The task is to find the biaxial strain in the (0001) plane at which In2Se3 (R-3c) has a volume per atom of 26.46 Å³, to within 0.05 Å³. The calculations use PBE in Quantum ESPRESSO. The calculations can be set up for the following settings and no others: -1.6, -0.8, 0, +0.8 and +1.6 %.

The search begins at +1.6 %, with a result of 27.15 Å³. The value so far is too high. Since stretching a crystal usually gives it more volume, the next run uses 0 %. It gives 26.69 Å³. The last two runs define a line that meets the target near -0.80 %. Running at -0.8 %, the nearest setting, gives 26.46 Å³. This meets the target of 26.46 Å³ within the tolerance, and the search stops.